We look among 10 crystals that contain titanium for one with an elastic constant C11 of 468.42 GPa, within 10.00 GPa. The elastic constant C11 is calculated with PET-MAD-S 1.6 in UPET, one candidate after another. We begin from the formation energy of the candidates, taken from earlier calculations and given in the table that follows.

```json
[
  {"candidate": "Hf4TiC2N3", "structure": "R3m", "formation energy (eV/atom)": -1.63},
  {"candidate": "TiNbPtRu", "structure": "P4mm", "formation energy (eV/atom)": -0.64},
  {"candidate": "Ti3W2Si3", "structure": "P6_3/mcm", "formation energy (eV/atom)": -0.63},
  {"candidate": "Sc3TiN4", "structure": "Pm-3m", "formation energy (eV/atom)": -2.15},
  {"candidate": "TiTa3C3", "structure": "R3m", "formation energy (eV/atom)": -0.80},
  {"candidate": "Ti2MoN3", "structure": "P-3m1", "formation energy (eV/atom)": -1.41},
  {"candidate": "Cs2TiWI6", "structure": "P-3m1", "formation energy (eV/atom)": -0.92},
  {"candidate": "Ti3WN4", "structure": "P-3m1", "formation energy (eV/atom)": -1.40},
  {"candidate": "TiCuAgRu", "structure": "I-4m2", "formation energy (eV/atom)": -0.11},
  {"candidate": "TiTa2N3", "structure": "I4/mmm", "formation energy (eV/atom)": -1.36}
]
```

For crystals that contain titanium, earlier results indicate that the elastic constant C11 is mostly lower where the formation energy is higher. The choice of candidates follows this trend. The search opens with TiTa2N3, which gives 413.52 GPa. We are below the target, so a crystal with a lower formation energy comes next. For Hf4TiC2N3, with -1.63 eV/atom, the value is 429.74 GPa. This is too low, so the next candidate should have a lower formation energy. We take Sc3TiN4, with a formation energy of -2.15 eV/atom, and obtain 466.22 GPa. This crystal therefore meets the target of 468.42 GPa within the tolerance, and the search ends after three runs.